### GeSnSe2S2 (single layer): adjusting the strain along a shortest lattice vector under uniaxial stress to obtain a set minimum direct gap

For GeSnSe2S2 (single layer), the strain along a shortest lattice vector under uniaxial stress was varied to bring the minimum direct gap to 1.043 eV, within 0.006 eV. Each run was an HSE06@PBE calculation in GPAW. All crystals had first been relaxed with r2SCAN, and these structures were then used for the calculations. We were able to run the calculations at -2, -1, 0, +1 and +2 % and at no other settings.

At 0 %, the first calculation gave 1.072 eV. The value was above the target. Since one run could not show the direction, a second run was made at -2 %, which gave 1.016 eV. A linear estimate from the last two runs put the target at about -1.0 %. The closest setting available was -1 %, and the run there gave 1.043 eV. This met the target of 1.043 eV within the tolerance, so the search was complete.